Here the question is at what biaxial strain in the (11-20) plane the mean nearest-neighbour distance of AlGa2InSb4 (R3m) comes to 2.729 Å within 0.003 Å, and it is answered by PBE+D3 calculations run in SIESTA. At -1, 0, +1 and +2 %, and at no other setting, runs could be performed.

A value of 2.690 Å is obtained in the first run, at -1 %. So far the result is too low, and stretching a crystal usually moves its atoms apart. The search therefore moves to +1 %, where the value is 2.723 Å. Moving in the same direction but further, to +2 %, yields 2.737 Å. Between the adjacent settings +1 % and +2 % the results enclose 2.729 Å without either lying within the tolerance. A linear estimate between them gives about +1.4 %. The closest of the computed results is 2.723 Å, obtained for +1 %.